At which biaxial strain in the (001) plane does the density of AlNi (CsCl type) reach 6.11 g/cm³, within 0.01 g/cm³? We answer this with PBEsol calculations in the unnamed code. Runs can be performed at -1.5, -0.75, 0, +0.75 and +1.5 %, but not at any intermediate setting.

We start at 0 %, which gives 6.07 g/cm³. So far the value is too low. We know that stretching a crystal usually lowers its density, so the search continues with -0.75 % and obtains 6.11 g/cm³. This is within the tolerance, so the search ends here after two runs.